### Screening crystals of space group P2 for a wanted value of minimum direct gap

Question: which of these 12 crystals of space group P2 reaches a minimum direct gap of 1.23 eV, within 0.08 eV? I answer it by calculating candidates one by one with PBEsol in SIESTA 5.4.2.

From earlier calculations, the candidates have the following formation energies.

| candidate | formation energy (eV/atom) |
|---|---|
| Sc2TaNbO8 | −3.293 |
| SiGeSnO6 | −1.707 |
| LaYTaNbO8 | −3.363 |
| Lu2TaNbO8 | −3.321 |
| ZrHfGe2O8 | −2.526 |
| Li6SbAsO8 | −1.873 |
| Si2GeSnO8 | −2.120 |
| TaNbAl2O8 | −2.984 |
| Li6NbAsO8 | −2.205 |
| Si2GeSnSe8 | −0.294 |
| SiGe2SnO8 | −1.876 |
| Si2GeSnS8 | −0.465 |

I choose using a trend from earlier results for crystals of space group P2: where the formation energy is higher, the minimum direct gap is mostly smaller. My first choice is TaNbAl2O8, which gives 3.52 eV. Too high. I move to a higher formation energy and choose Si2GeSnSe8 (−0.294 eV/atom), which gives 1.23 eV. That matches the target of 1.23 eV within the tolerance, so I stop here.